Using rMS-RPBEl in VASP 6.6.1, we calculate the formation energy of 11 crystals that contain cobalt one by one until one reaches -0.34 eV/atom within 0.02 eV/atom. Earlier calculations give the volume per atom of each candidate, as the table lists.

| candidate | volume per atom (Å³) |
|---|---|
| Ti3Co4Rh (R-3m) | 12.59 |
| LiCo2Si (Heusler) | 10.00 |
| Ta2Co (I4/mcm) | 15.20 |
| LiCoIrSi (F-43m) | 11.12 |
| Ti3Co4Ag (R-3m) | 12.95 |
| Ti3Co4Pt (R-3m) | 12.69 |
| NbCo2Ag (Pm-3m) | 13.80 |
| CoMo2 (I4/mcm) | 13.81 |
| Ti3Co4Cu (R-3m) | 12.28 |
| V2Co (I4/mcm) | 12.49 |
| Hf2Co (I4/mcm) | 17.60 |

The choice follows a trend in earlier results for crystals that contain cobalt: a larger volume per atom usually comes with a higher formation energy. The first candidate is LiCoIrSi, and its formation energy comes out as -0.53 eV/atom. Since the value lies below the target, we choose a larger volume per atom and calculate Ti3Co4Ag (12.95 Å³), which gives -0.25 eV/atom. A linear estimate from the last two results suggests a volume per atom of about 12.36 Å³. Among those left, Ti3Co4Cu is closest with 12.28 Å³. Its result is -0.33 eV/atom. This crystal meets -0.34 eV/atom, and the search concludes.